**Selecting from crystals that contain yttrium by maximum zone-centre phonon frequency without LO shift**

Among 15 crystals that contain yttrium, which has a maximum zone-centre phonon frequency without LO shift of 336.02 cm⁻¹, within 20.00 cm⁻¹? We calculate the maximum zone-centre phonon frequency without LO shift for one candidate after another with MACE-MPA-0 in MACE 0.3.16. Known values of the mean atomic mass for the candidates are as follows.

```
candidate          mean atomic mass (u)
Y2InBN4 (Cm)                         45
YNi3 (Cu3Au type)                    66
YS (rock salt)                       60
YScInN3 (P3m1)                       48
Y2ZnSe4 (spinel)                     80
Y2AlGa2N5 (I4mm)                     41
YVNi2Sn2 (R3m)                       82
LaY2ScO6 (R3)                        46
LaYRu4P4 (C2/m)                      76
YSb5O12 (R-3m)                       49
LaYAl2O6 (Imm2)                      38
Y3ReO8 (Cmcm)                        48
Y2ZrO5 (Pnma)                        44
YGa2InO6 (R3)                        44
La2YScO6 (Amm2)                      51
```

Earlier results for crystals that contain yttrium show that those with a higher mean atomic mass mostly have a lower maximum zone-centre phonon frequency without LO shift. This guides the choice of the next candidate.

1. We begin with Y2ZnSe4 and obtain 214.78 cm⁻¹.
2. The result falls short of the target. We therefore choose LaYRu4P4, whose mean atomic mass is lower (76 u), and obtain 331.29 cm⁻¹.

Since this agrees with the target 336.02 cm⁻¹, the crystal sought has been found.